### Finding the strain along [100] under uniaxial stress at which Nb2O5 (Cmmm) reaches a target minimum direct gap

Our aim is to find the strain along [100] under uniaxial stress at which Nb2O5 (Cmmm) has a minimum direct gap of 3.968 eV, within 0.008 eV. To this end we carry out a series of HSE06@PBE calculations in GPAW. Before these calculations were made, the crystal structures had been relaxed with a different method, PBE. Here the choice is limited: a run can be performed at -2.4, -1.2, 0, +1.2 and +2.4 %, and at no other setting.

The search opens with a run at +1.2 %, which gives 4.006 eV. Since the result is too high and one point does not reveal the direction, we try +2.4 % next and obtain 3.969 eV. Since this is within the tolerance of the target, the search ends at this point.